Identification of a crystal of prescribed minimum optical phonon frequency among crystals with the Heusler structure that contain silver

Among 8 crystals with the Heusler structure that contain silver, a crystal with a minimum optical phonon frequency of 98 cm⁻¹ (tolerance 1 cm⁻¹) is sought. Candidates are calculated one after the other with PET-OMAD-S using UPET 0.3.1. Values of the bulk modulus are available for all candidates from earlier calculations. They are set out in the following table.

| candidate | bulk modulus (GPa) |
|---|---|
| ScAlAg2 | 97.12 |
| ScInAg2 | 91.70 |
| Ni2AgSn | 150.71 |
| ZrCdAg2 | 109.13 |
| ScGaAg2 | 94.94 |
| MgScAg2 | 76.02 |
| MgInAg2 | 75.54 |
| YAlAg2 | 86.56 |

For crystals with the Heusler structure that contain silver, a higher minimum optical phonon frequency has mostly been found together with a higher bulk modulus in earlier results, and candidates are chosen on this basis.

The first candidate is ScGaAg2, and its minimum optical phonon frequency comes out as 100 cm⁻¹. Since the result is too high, a lower bulk modulus is required. The candidate ScInAg2 (91.70 GPa) gives 98 cm⁻¹. The crystal looked for is thus identified, its result matching the target of 98 cm⁻¹.